### Ba2SI2 (Ibam): matching a target mean nearest-neighbour distance by varying the strain along [010] under uniaxial stress

The question was at which strain along [010] under uniaxial stress the mean nearest-neighbour distance of Ba2SI2 (Ibam) reached 3.1813 Å, within 0.0030 Å. We answered it with PET-MAD-S 1.6 calculations in UPET. Runs were possible only at -3, -1.5, 0, +1.5 and +3 %.

We started at +1.5 %. The result was 3.2082 Å. The current value was too high. The next step followed from the fact that stretching a crystal usually moves its atoms apart. We chose −1.5 %. It gave 3.1819 Å. This was within the tolerance. The search stopped.